We look for a crystal with a band gap of 1.522 eV, within 0.100 eV, among 9 crystals that contain lanthanum. Each candidate is calculated separately with vdW-DF-cx, using SIESTA. Structural relaxation was carried out in advance with r2SCAN, and the values were calculated for those structures.

Each candidate's mean atomic mass, which is already available, is given in the table below.

```
candidate	structure	mean atomic mass (u)
La3Ta2N3O4	I-4m2	73.72
CsLaTi2O6	P4/mmm	46.35
CsLaPb2O6	P4/mmm	78.22
La2Si2O7	P2_1/m	40.54
KLaSn2O6	I-42m	51.14
LaYTi2O6	P4/mmm	41.95
KLaZr2O6	I-42m	45.64
LaLu2YO6	P4/mmm	67.38
LaAlO3	Imma	42.78
```

The search is guided by a trend seen in earlier results for crystals that contain lanthanum, where a higher mean atomic mass mostly comes with a smaller band gap. Starting with KLaZr2O6, we obtain 3.581 eV. To bring the value down toward the target, we move to a higher mean atomic mass with LaLu2YO6, whose mean atomic mass is 67.38 u. Its result is 1.146 eV. The value is below the target. The next candidate therefore has a lower mean atomic mass: KLaSn2O6, at 51.14 u, gives 1.500 eV. The result falls within the tolerance, so this crystal is the one sought, found after three runs.